# Finding the strain along [0001] under uniaxial stress that gives NiO (R-3m) the wanted volume per atom

At which strain along [0001] under uniaxial stress does the volume per atom of NiO (R-3m) reach 9.12 Å³, within 0.01 Å³? I answer this question with rigid-ion Morse calculations in LAMMPS 22 Jul 2025. I can only run the calculation at the following settings: -1.6, -0.8, 0, +0.8 and +1.6 %.

I start with a run at 0 % and obtain 9.19 Å³.

My result is too high at this point. Since stretching a crystal usually gives it more volume, the next setting should be -0.8 %. It gives 9.16 Å³.

A straight line through the last two runs reaches the target at about -1.87 %. The nearest setting available is -1.6 %, which gives 9.12 Å³.

This is within the tolerance, so the search ends here.